Which of 10 crystals that contain molybdenum has a bulk modulus of 57 GPa, within 1 GPa? The bulk modulus is calculated with rVV10 in the unnamed code for one candidate at a time. Listed below is the formation energy of each candidate, taken from earlier calculations.

```
candidate          formation energy (eV/atom)
W3MoSe2S6 (P3m1)                      -0.8072
MoSnS4 (P2/m)                         -0.5377
WMoTe2S2 (Cm)                         -0.4878
TaNbMo2S8 (Pm)                        -1.0600
W3MoO8 (P-6m2)                        -2.0170
MoO3 (Pnma)                           -2.0863
MoTeSe (P-3m1)                        -0.3595
WMoTe4 (Pmma)                         -0.0774
WMoSe2S2 (P-6m2)                      -0.7335
MoSe2 (CdI2 type)                     -0.3720
```

Since earlier results for crystals that contain molybdenum show a higher formation energy mostly going with a lower bulk modulus, the candidates are chosen accordingly.

The search starts with WMoSe2S2, which gives 55 GPa. That is too low, so a crystal with a lower formation energy comes next: W3MoSe2S6, whose formation energy is -0.8072 eV/atom. It gives 57 GPa. The crystal thus meets the target within the tolerance, and the search ended.